Searching crystals that contain scandium for a chosen density of states near the Fermi level

Which of 8 crystals that contain scandium has a density of states near the Fermi level of 0.45 states/eV per atom, within 0.03 states/eV per atom? The density of states near the Fermi level is calculated with optB86b-vdW in VASP, one candidate at a time. The geometries used here were relaxed in advance with r2SCAN.

The following table lists the known mean atomic mass of each candidate:

```
candidate          mean atomic mass (u)
Sc3O (P6_322)                     37.72
ScCd3 (P6_3/mmc)                  95.55
MgScGe (P6_3/mmc)                 47.30
LiScGe (P6_3mc)                   41.51
ScS (rock salt)                   38.51
ScAgSn (P-62m)                    90.51
Sc3S2 (R-3m)                      39.80
ScCdGe (P6_3mc)                   76.67
```

For crystals that contain scandium, the mean atomic mass and the density of states near the Fermi level tend to move in opposite directions. Earlier results show that a higher mean atomic mass mostly means a lower density of states near the Fermi level. The search follows that hint.

The first candidate is Sc3S2. Its density of states near the Fermi level comes out at 0.96 states/eV per atom. That is too high, so the next candidate should have a higher mean atomic mass. The choice is ScCdGe, whose mean atomic mass is 76.67 u. It gives 0.47 states/eV per atom. It lies within the tolerance, so this is the crystal that was sought. The search took two runs.